### A crystal of required band gap, sought among films that contain gallium

The task is to find, among 13 films that contain gallium, one with a band gap of 2.614 eV to within 0.050 eV. Candidates are calculated one by one with PBEsol in the unnamed plane-wave code. The following table gives, for each candidate, the mean nearest-neighbour distance as found in earlier calculations.

```
candidate         crystal structure    film  mean nearest-neighbour distance (Å)
ThGaRh(10-10)                 P-62m  18.4 Å                               2.7315
Ga2AsP(110)                   I-42d  17.7 Å                               2.3697
Ga3InSbAs3(010)                  Cm   6.2 Å                               2.4965
Sc4GaPt3(11-20)                R-3m   4.6 Å                               2.6512
AlGaIn4As6(010)                  Cm  12.6 Å                               2.5182
GaIn3Te4(010)                   P-1   7.0 Å                               2.9391
GaAlP2(11-20)                   R3m   7.7 Å                               2.3321
Ga3AlAs4(11-20)                 R3m  10.0 Å                               2.4362
AlGaInSb2P(110)              C222_1   5.7 Å                               2.5571
Y2ScGaN4(010)                    Cm   6.5 Å                               2.0120
AlGaNi4Re2(100)                C2/m   3.5 Å                               2.3668
NbGaO4(001)                    P2/c   9.9 Å                               1.8849
AlGa3InP5(11-20)                R3m   5.9 Å                               2.3565
```

The choice is guided by earlier results for films that contain gallium, in which a larger mean nearest-neighbour distance is mostly accompanied by a smaller band gap.

GaIn3Te4(010) is taken first. Its band gap is 0.000 eV.

The value lies below the target, so NbGaO4(001), whose mean nearest-neighbour distance of 1.8849 Å is smaller, is calculated next, giving 2.584 eV.

As the value meets the target of 2.614 eV within the tolerance, the search ends with this crystal.